At what biaxial strain in the (010) plane does the volume per atom of NbMoAs2 (Pmm2) come to 16.55 Å³, within 0.04 Å³? Calculations with PBEsol in VASP will settle this. The calculations are limited to a fixed set of settings, namely 0, +1, +2 and +3 %, and no values in between are available.

At +1 %, the starting point, the result is 16.66 Å³.

The value so far is too high. Since stretching a crystal usually gives it more volume, the next setting should lie on the side this indicates, and so we take 0 %, which gives 16.46 Å³. So the search stops short. The results for 0 % and +1 %, which are adjacent settings, bracket the target of 16.55 Å³, but neither is close enough. Of the two, 0 % comes nearer, at 16.46 Å³. Drawing a straight line between them, the target would be reached at about +0.5 %.